We search 10 crystals of two elements for a crystal whose minimum direct gap is 0.4 eV to within 0.1 eV. Each candidate is calculated separately with PBEsol+D3, using SIESTA. The atomic positions and cell shapes had already been relaxed with PBE, not with the method used for these calculations. The following table lists the candidates together with their known mean atomic mass.

```
candidate           mean atomic mass (u)
ZnO (wurtzite)                        41
AlN (zinc blende)                     20
ZnS (P6_3mc)                          49
Si3N4 (I-43d)                         20
Si3N4 (Fd-3m)                         20
Si3N4 (P6_3/m)                        20
AlSb (zinc blende)                    74
Si3N4 (P31c)                          20
Zn3P2 (P4_2/nmc)                      52
SiO2 (P2_12_12_1)                     20
```

The choice is guided by earlier results for crystals of two elements, in which a higher mean atomic mass mostly goes with a smaller minimum direct gap.

1. Starting with Si3N4 (P6_3/m), we obtain 4.2 eV.
2. This is too high, so we move to a crystal with a higher mean atomic mass: Zn3P2, with 52 u. It gives 0.4 eV.

That is within the tolerance, so the search ends with this crystal.